Which strain along [0001] under uniaxial stress brings the uniaxial stress of Sc4AlGeC2 (P-6m2) to 5.3 GPa, give or take 0.5 GPa? The answer comes from PBE calculations in VASP. The data set covers -3, -1.5, +1.5 and +3 % and no intermediate settings.

The first run, at -1.5 %, gives -2.9 GPa.

So far the result is too low, and more stretching needs more tensile stress. This points to +3 % as the next setting. It gives 5.1 GPa. That result is close enough to 5.3 GPa, and the search stops after two runs.